Volume per atom of AlRu (CsCl type) as a function of biaxial strain in the (001) plane

We want the biaxial strain in the (001) plane at which AlRu (CsCl type) has a volume per atom of 12.81 Å³, give or take 0.02 Å³. I used PET-OMAD-S in UPET to find it. The settings available to me are -3, -2, -1 and 0 %, and nothing in between.

At 0 %, the first result is 13.15 Å³.
The current value is too high. The relevant fact here is that stretching a crystal usually gives it more volume. Following it, the next setting is -1 %. That run gives 13.03 Å³.
The linear estimate from the last two runs is about -2.8 %. I used -3 %, the closest setting, and got 12.80 Å³.
At -3 % I get 12.80 Å³, which is within tolerance. That ends the search after three runs.